# Adjusting biaxial strain in the (0001) plane to reach a chosen density of states near the Fermi level in Co3Ir (P-6m2)

Goal: a density of states near the Fermi level of 1.11 states/eV per atom (within 0.01 states/eV per atom) for Co3Ir (P-6m2), to be reached by adjusting the biaxial strain in the (0001) plane. All runs used revTPSS in VASP. Before these runs, the structures had been relaxed using PBEsol. Runs were possible only at -2, -1, 0, +1 and +2 %.

The series began at 0 %, with a result of 1.09 states/eV per atom.

Since the value was too low and one run gave no direction, the next run was placed at +2 %. Result: 1.14 states/eV per atom.

A straight line through the last two runs reached the target at about +0.8 %. The nearest available setting was +1 %, which gave 1.11 states/eV per atom.

The result lay within the tolerance, so the search stopped there.